## Tuning the bulk modulus of PbS (rock salt) by share of S replaced by Te

Target: a bulk modulus of 42.0 GPa for PbS (rock salt), within 0.6 GPa. Calculations with rev-vdW-DF2 in CP2K search over share of S replaced by Te. Available settings for runs: 0, 25, 50, 75 and 100 %, and none in between.

The first run, at 0 %, gives 52.0 GPa. The first run used the extreme setting and gave a value that is too high, so only settings on one side remain. The next is 50 %, which gives 44.4 GPa.

A straight line through the last two runs reaches the target at about 66 %. The nearest available setting, 75 %, gives 42.0 GPa. That is close enough to 42.0 GPa, within tolerance, so no further run is made.

Run log, in the order the calculations were made:

```
share replaced (%)	bulk modulus (GPa)
0	52.0
50	44.4
75	42.0
```